The goal is to find which of 10 crystals of two elements has a linear thermal expansion coefficient at 300 K of 23.9 ×10⁻⁶/K, within 0.6 ×10⁻⁶/K. The linear thermal expansion coefficient at 300 K is calculated with PBEsol in VASP 6.6.1, one candidate at a time. Earlier calculations give the bulk modulus for every candidate. We collect them in the following table.

<table>
<tr><th>candidate</th><th>bulk modulus (GPa)</th></tr>
<tr><td>ZrOs (CsCl type)</td><td>228.69</td></tr>
<tr><td>LuPd (CsCl type)</td><td>112.61</td></tr>
<tr><td>VSi2 (P6_422)</td><td>188.01</td></tr>
<tr><td>SrAg (P4/mmm)</td><td>32.93</td></tr>
<tr><td>NbH2 (fluorite)</td><td>193.00</td></tr>
<tr><td>FeSe2 (Pa-3)</td><td>146.13</td></tr>
<tr><td>RhSn (NiAs type)</td><td>151.17</td></tr>
<tr><td>NiS (R3m)</td><td>144.78</td></tr>
<tr><td>ScNi (CsCl type)</td><td>119.58</td></tr>
<tr><td>AlAg (P4/mmm)</td><td>103.68</td></tr>
</table>

We use a trend to guide the search. For crystals of two elements, earlier results link a higher bulk modulus to a smaller linear thermal expansion coefficient at 300 K in most cases.

I started with NiS. The calculation gives 10.6 ×10⁻⁶/K. The result falls short of the target. The next crystal needs a lower bulk modulus. SrAg fits this with 32.93 GPa. Its result is 23.7 ×10⁻⁶/K. The result lies within the tolerance. This crystal is the answer, found after two runs.